## Looking through crystals that contain tellurium for a target minimum direct gap

The goal here is to find, among 12 crystals that contain tellurium, a crystal with a minimum direct gap of 3.40 eV, within 0.10 eV. Each candidate is calculated separately with G0W0@HSE06 in VASP. The structures used here come from an earlier relaxation with r2SCAN, not with the method of the present calculations.

Here are the candidates with their mean atomic mass, which is known in advance.

```
candidate    structure  mean atomic mass (u)
In2TeSe           Fmmm                 109.1
ZnBeTeSe          Pmm2                  70.2
Sn2PbTe3         P-3m1                 137.9
TeSeO6             R-3                  37.8
Zn3CdTe2Se2       P3m1                  90.2
MgTe         rock salt                  76.0
WTeO6              R-3                  50.9
SiTe2            I-42d                  94.4
Al2TeSe4          I4/m                  71.1
AlGaIn2Te4       I-42m                 104.6
Pb3Te2Se        I4/mmm                 159.3
TeSO6              R-3                  32.0
```

Among crystals that contain tellurium, earlier results suggest that the minimum direct gap is mostly smaller when the mean atomic mass is higher. The search makes use of this trend.

1. The search starts with Pb3Te2Se, which gives 0.86 eV.
2. Too low. The next choice is Zn3CdTe2Se2, with a lower mean atomic mass of 90.2 u, and it yields 1.22 eV.
3. Since the result is below the target, we look for a lower mean atomic mass. TeSO6, at 32.0 u, gives 3.90 eV.
4. From a linear estimate, a mean atomic mass of about 42.9 u should hit the target. Of the remaining crystals, TeSeO6 is closest at 37.8 u, and its result is 3.35 eV.

That is close enough to 3.40 eV, and the search among the crystals is complete.